Among 13 crystals that contain aluminium, we look for a band gap of 0.775 eV, within 0.060 eV, and run PBEsol in CP2K 2026.2 on one candidate at a time. A relaxation with LDA precedes these calculations and fixes the structures. The following table lists the mean atomic mass, known beforehand for every candidate.

```
candidate    structure  mean atomic mass (u)
VAlPb2O6          Amm2                 58.83
AlRu             P2_13                 64.03
Ti4TaNb2Al9       Pmmm                 50.07
Al2Ga3P5            Cm                 41.80
Al5In2            C2/m                 52.08
AlGa4P5            R3m                 46.07
AlGaInAs3       Pmn2_1                 72.72
Al4InBN6          P3m1                 26.47
Al4InPN6          P3m1                 28.15
Al4GaInN6         P3m1                 31.38
AlGa4As3P2         R3m                 59.26
ZnAl4Pt           I422                 61.40
AlGaO3            C2/m                 28.94
```

The search draws on earlier results for crystals that contain aluminium, in which the band gap is mostly smaller where the mean atomic mass is higher.

Our first calculation, on AlGa4P5, returns 1.402 eV.

Since the value lies above the target, we choose a higher mean atomic mass and calculate VAlPb2O6 (58.83 u), which gives 0.776 eV.

That matches the target of 0.775 eV, and the search stops after two runs.